Task: find the pressure that brings the lattice parameter c of Bi2AsSeCl (I-4m2) to 13.0766 Å (tolerance 0.0050 Å). Method: PBEsol, program: VASP. Only the following settings are available for calculation: 0, 0.5, 1 and 2 GPa.

Starting at 0 GPa gives 13.1712 Å.

With the value too high, the next setting is chosen on the side indicated by physics: pressure usually shortens the lattice parameters. This gives 1 GPa, with the result 13.1228 Å.

A straight line through the last two runs reaches the target at about 1.95 GPa. The nearest available setting is 2 GPa, which gives 13.0784 Å.

The deviation from the target 13.0766 Å is within the tolerance. The search ends here.